This search looks for the pressure giving Mo (bcc) a lattice parameter a of 3.1487 Å, with a tolerance of 0.0020 Å. Each run is a PBE calculation in CP2K. Worth bearing in mind that runs are limited to 0, 3, 6, 9 and 12 GPa.

First run at 0 GPa: 3.1597 Å. Because pressure usually shortens the lattice parameters, and the current value is too high, 6 GPa is the setting to try next. It gives 3.1369 Å. Drawing a straight line through the last two points puts the target near 2.9 GPa. We run the nearest available setting, 3 GPa, and get 3.1480 Å. That is within the tolerance of the target, so the search stops here after three runs.